## Dependence of the volume per atom of ZrHfMoN3 (P3m1) on biaxial strain in the (0001) plane

For ZrHfMoN3 (P3m1), the biaxial strain in the (0001) plane was sought at which the volume per atom equals 10.47 Å³ to within 0.03 Å³, using VASP 6.6.1 with LDA. Of all conceivable settings, runs are possible only at -2.4, -1.2, 0, +1.2 and +2.4 %.

The first setting tested was +2.4 %, giving 11.09 Å³. As the result is too high and stretching a crystal usually gives it more volume, the search was moved accordingly. With +1.2 %, 10.93 Å³ was obtained. Joining the last two results by a straight line puts the target at roughly -2.2 %. At -2.4 %, the nearest available setting, the result was 10.45 Å³. With this result inside the tolerance, the search was concluded after three runs.